### Finding the strain along [010] under uniaxial stress that gives MgSnO2 (Imma) the wanted mean nearest-neighbour distance

For MgSnO2 (Imma), which strain along [010] under uniaxial stress gives a mean nearest-neighbour distance of 2.0711 Å within 0.0004 Å? Calculations with SevenNet-l3i5+D3(BJ) in SevenNet answer this. Results can be obtained only for 0, +0.5, +1 and +1.5 %.

Start at 0 %. Result: 2.0628 Å. It is known that stretching a crystal usually moves its atoms apart. The value is too low, so +0.5 % is the next setting. It gives 2.0655 Å. A linear estimate puts the target near +1.54 %. The run at +1.5 %, the nearest available, gives 2.0711 Å. This is within the tolerance. The search ends after three runs.